The task is to find the strain along [100] under uniaxial stress at which the volume per atom of YSc3In2N6 (Cm) reaches 12.48 Å³, within 0.01 Å³. Calculations with MACE-MPA-0 in MACE 0.3.16 answer it. The search is limited to -2.25, -1.5, -0.75 and 0 %. Runs cannot be made at any other setting.

The opening run uses -2.25 %. It yields 12.35 Å³. The value so far is too low. It is known that stretching a crystal usually gives it more volume. The next setting is therefore -0.75 %. It gives 12.43 Å³.

The last two runs define a straight line. It meets the target near +0.19 %. The run is made at 0 %, the nearest setting, and gives 12.48 Å³. The result meets the target of 12.48 Å³ within the tolerance. The search stops after three runs.